Finding the biaxial strain in the (001) plane that gives AlAgMo2O8 (P2) the band gap we want

The question here is simple: which biaxial strain in the (001) plane gives AlAgMo2O8 (P2) a band gap of 2.193 eV, to within 0.030 eV? We answer it step by step with HSE06@PBE calculations in GPAW. These calculations start from crystal structures that had been relaxed with another method, namely PBE. Runs are possible at -4.5, -3, -1.5 and 0 %, and at no other settings in between or beyond these.

At 0 %, the first run comes out at 2.745 eV. Our first run sat at one end of the range of settings, and the value it gave was too high. The only way forward is towards the other end, so we try -3 % next and obtain 2.416 eV. Fitting a straight line to the last two runs puts the target at about -5.0 %. Running at the nearest available setting, -4.5 %, we obtain 2.205 eV. That is close enough to the target of 2.193 eV, and we can stop.